For Ge (diamond), the biaxial strain in the (001) plane is adjusted until the maximum zone-centre phonon frequency without LO shift comes to 224 cm⁻¹, within 1 cm⁻¹. The maximum zone-centre phonon frequency without LO shift is calculated with GFN1-xTB in tblite 0.8.0. Runs are available only at 0, +1.2, +2.4 and +3.6 %.

The first setting is 0 %. It gives 228 cm⁻¹.

The starting setting was the most extreme one available. Its value exceeded the target. Settings on the far side do not exist, so the search moved the other way. With +1.2 %, the value is 224 cm⁻¹. The target of 224 cm⁻¹ is reached within the tolerance. The search ends here after two runs.